The biaxial strain in the (0001) plane is sought at which the volume per atom of La2MgIn9 (P-3m1) comes to 26.4 Å³ (tolerance 0.1 Å³). Method: PBE in the unnamed code. Runs are possible only at -3, -1.5, 0, +1.5 and +3 %.

Start at -3 %, which gives 25.8 Å³.

The current value is too low. As stretching a crystal usually gives it more volume, -1.5 % is the setting to try next. It gives 26.4 Å³.

This is within the tolerance of the target, so the search ends.